The pressure is varied until the mean nearest-neighbour distance of YAl5N6 (P-3m1), calculated with rev-vdW-DF2 in CP2K, lies within 0.0020 Å of 2.0897 Å. Calculations are available only at 0, 4, 8 and 12 GPa.

The first result, at 12 GPa, is 2.0556 Å.

The value so far is too low. Since pressure usually brings the atoms closer together, the next setting is 8 GPa, which gives 2.0664 Å.

A straight line through the last two runs reaches the target at about −0.6 GPa. The nearest available setting, 0 GPa, gives 2.0903 Å.

This is within the tolerance, so the search ends after three runs.